**Finding a target density among crystals that contain antimony**

We search among 13 crystals that contain antimony for one with a density of 6.42 g/cm³ within 0.20 g/cm³, computing one candidate after the other with r2SCAN+rVV10 in VASP 6.6.1.

The candidates and their known mean atomic masses:

\begin{tabular}{lrr}
\hline
candidate & structure & mean atomic mass (u) \\
\hline
InSb2 & P6/mmm & 119.4 \\
InSb & zinc blende & 118.3 \\
Al2B2SbN3 & P-6m2 & 29.9 \\
GeSb2S4 & I-4m2 & 63.5 \\
Al2SbP & P-4m2 & 51.7 \\
Al2Ga2SbN3 & Cm & 44.6 \\
GeBi2Sb2I2 & R-3m & 141.1 \\
AlGa2Sb3 & P3m1 & 88.6 \\
TaSn2SbO6 & Pmm2 & 63.6 \\
GaAlSb2 & P-4m2 & 85.1 \\
TiCoSb & half-Heusler & 76.2 \\
Y2Pt2SbAs & R3m & 127.4 \\
YSb & rock salt & 105.3 \\
\hline
\end{tabular}

For crystals that contain antimony, earlier results link a higher mean atomic mass mostly to a higher density. We pick candidates with this in mind.

We start with Y2Pt2SbAs, which gives 9.35 g/cm³. That is too high, so we take a crystal with a lower mean atomic mass: GeSb2S4, with 63.5 u. It gives 4.64 g/cm³. Fitting a straight line to the last two results places the target at a mean atomic mass of about 87.6 u. AlGa2Sb3, at 88.6 u, is the closest of those left, and its result is 5.11 g/cm³. The value lies below the target, so the next candidate has a higher mean atomic mass: InSb at 118.3 u, giving 5.65 g/cm³. The result falls short of the target. Next comes InSb2, whose mean atomic mass is higher at 119.4 u, and it yields 7.21 g/cm³. The search uses five runs in total. Its results and its guiding rule narrow the mean atomic mass down to the range between 118.3 u and 119.4 u. The list of untried candidates contains nothing in that range, so we end the search with InSb as the closest case, at 5.65 g/cm³.